One at a time, 10 crystals that contain iodine are calculated with HSEsol in VASP until one has a band gap of 2.308 eV, within 0.200 eV. The structures used here were relaxed in advance at the PBEsol level.

The table lists the mean atomic mass of each candidate, which is already known.

| candidate | structure | mean atomic mass (u) |
|---|---|---|
| AgI | wurtzite | 117.39 |
| RbAuI3 | C2/m | 132.63 |
| GaCuI4 | I-4 | 106.81 |
| K2Li3TlI3Br3 | Cm | 76.98 |
| ScSnSe2I | I-4m2 | 89.70 |
| LuCuIN | P3m1 | 94.86 |
| RbI | rock salt | 106.18 |
| BaIF | P4/nmm | 94.41 |
| InTlAg2I4 | I422 | 130.32 |
| Rb4IBr3 | Pm-3m | 88.56 |

Among crystals that contain iodine, a higher mean atomic mass has mostly gone with a smaller band gap in earlier results. The search uses this as a guide, within crystals that contain iodine.

1. First candidate: GaCuI4. It gives 2.757 eV.
2. Too high. The next candidate should have a higher mean atomic mass, so AgI (117.39 u) is tried. It gives 2.377 eV.

That result meets the target of 2.308 eV, and the search stops after two runs.